The mean nearest-neighbour distance of TaRuPb2O6 (P4/mmm) should come to 2.1250 Å, within 0.0006 Å. The question is which strain along [001] under uniaxial stress achieves this, and PBEsol calculations in VASP 6.6.1 settle it. Runs were possible at a fixed set of values, namely -1, 0, +1 and +2 %.

We start at 0 %. The result is 2.1212 Å. A known effect guides the next step: stretching a crystal usually moves its atoms apart. The value so far is too low. So the search moves to +2 %. That run gives 2.1280 Å. The last two runs define a straight line. It hits the target at roughly +1.1 %. At +1 %, the nearest setting, the value is 2.1246 Å. The value falls within the tolerance. With three runs, the search is complete.